The task is to find the pressure that brings the lattice parameter c of AlBN2 (Pmm2) to 9.903 Å, within 0.001 Å, with r2SCAN+D3(BJ) calculations in VASP 6.6.1. Runs could be performed at 0, 1.5, 3 and 4.5 GPa and at no other settings.

The initial run at 0 GPa yields 9.929 Å. Since pressure usually shortens the lattice parameters and the present value is too high, 3 GPa is the natural next setting. It yields 9.911 Å. Drawn through the last two runs, a straight line meets the target at about 4.3 GPa. The next run is at 4.5 GPa, the nearest setting, and gives 9.903 Å. With this value inside the tolerance, no further runs are needed.